The aim was to find the biaxial strain in the (001) plane at which the mean nearest-neighbour distance of ScTaB4 (Pmmm) reached 1.9884 Å within 0.0010 Å. This was determined from PET-OMAD-S calculations in UPET. The grid of settings comprised -1.5, -1, -0.5 and 0 % only.

The search began at 0 %, where the value was 1.9981 Å. Because stretching a crystal usually moves its atoms apart, and the result up to that point was too high, -0.5 % was chosen next. It gave 1.9922 Å. A linear estimate from the last two runs placed the target near -0.82 %, so the next run was made at -1 %, the closest available setting. It gave 1.9850 Å. The search ended without a suitable setting. The results for the neighbouring settings -1 % and -0.5 % bracketed the target of 1.9884 Å, yet both lay outside the tolerance. Of the two, -1 % came closest, giving 1.9850 Å, and a straight line between them reached the target at roughly -0.76 %.